Using VASP with r2SCAN, runs for Sc2GaN3 (Immm) at different values of pressure are made until the lattice parameter b comes within 0.01 Å of 4.42 Å. Of all possible settings, only 0, 5, 10 and 20 GPa can be used in a run.

The search starts at 0 GPa, which gives 4.49 Å.
Result too high at this point. It is known that pressure usually shortens the lattice parameters. Following that, 5 GPa was tried and gave 4.45 Å.
From the last two runs, a linear estimate gives roughly 8.8 GPa. The closest setting that can be run is 10 GPa, and it yields 4.42 Å.
That is within tolerance, so the search stops here.